We have 9 crystals that contain titanium and want one whose formation energy is -2.887 eV/atom, give or take 0.080 eV/atom. The formation energy is calculated with PBE in SIESTA, one candidate at a time.

From previous calculations we know the volume per atom for every candidate. Here they are:

```
candidate    structure  volume per atom (Å³)
Hf2TiWSi8         C222                  15.1
HfTiSi4           Amm2                  15.5
Ti3NiPd2Ge3       Amm2                  15.4
TiCo2Hg        Heusler                  14.0
Ti2Mo2CN3         Pmm2                  10.0
HfTiPb2O6         Pmm2                  13.9
Ti3PtSi4            Pm                  15.0
TiTa2NbO8         Imm2                  11.7
Ti2WCN2           Imm2                  10.1
```

We lean on earlier results for crystals that contain titanium, in which a larger volume per atom mostly goes together with a higher formation energy.

1. First up is HfTiPb2O6, with a formation energy of -2.561 eV/atom.
2. The result is above the target, so the next pick has a smaller volume per atom. That is TiTa2NbO8, with 11.7 Å³, and it gives -2.836 eV/atom.

That matches the target of -2.887 eV/atom, so this crystal is our answer and the search is done.